Finding a crystal with a given formation energy among crystals of space group P4/mmm

The target is a formation energy of -3.375 eV/atom, within 0.100 eV/atom. The candidates are 12 crystals of space group P4/mmm. Each is calculated in turn with r2SCAN in VASP.

The mean nearest-neighbour distance of every candidate is known from earlier calculations. It is shown below.

```
candidate	mean nearest-neighbour distance (Å)
TaNbCN	2.22
YSc2GaN4	2.13
Sr2TaBiO6	2.23
Al4CuPt	2.52
CaMgS2	2.74
CaTl2Sn	3.36
KLaTi2O6	2.10
Cd3SnTe2S2	2.86
Ca2ZrTiO6	2.11
Al2TeSe	2.96
Na4OsSN2	2.31
Pt2B	2.33
```

For crystals of space group P4/mmm, mean nearest-neighbour distances and formation energies mostly rise together in earlier results. So a larger mean nearest-neighbour distance points to a higher formation energy. The choice follows this rule.

1. The first calculation is for CaTl2Sn. It yields -0.312 eV/atom.
2. This is too high. So a crystal with a smaller mean nearest-neighbour distance comes next. That is Pt2B, with a mean nearest-neighbour distance of 2.33 Å. It gives -0.107 eV/atom.
3. This result of Pt2B runs against the guide. So the mean nearest-neighbour distance is not the only thing that counts. We go on with the search. Next comes Ca2ZrTiO6, chosen for its smaller mean nearest-neighbour distance of 2.11 Å because the last result was too high, and it yields -3.412 eV/atom.

The result meets -3.375 eV/atom. So this crystal is the answer.